The question here is at which biaxial strain in the (0001) plane the volume per atom of ScInCu2O4 (P-3m1) reaches 13.921 Å³, within 0.030 Å³, and we answer it with MACE-MPA-0 calculations in MACE. Runs are only possible at the following settings: -1, 0, +1 and +2 %.

The first run, at 0 %, gives 13.732 Å³. Our current value is too low. Physics points the way here: stretching a crystal usually gives it more volume. Following that, we moved to +1 % and obtained 13.932 Å³. The result is within the tolerance, which completes the search after two runs. By interpolation between the runs, exactly 13.921 Å³ corresponds to about +0.94 %.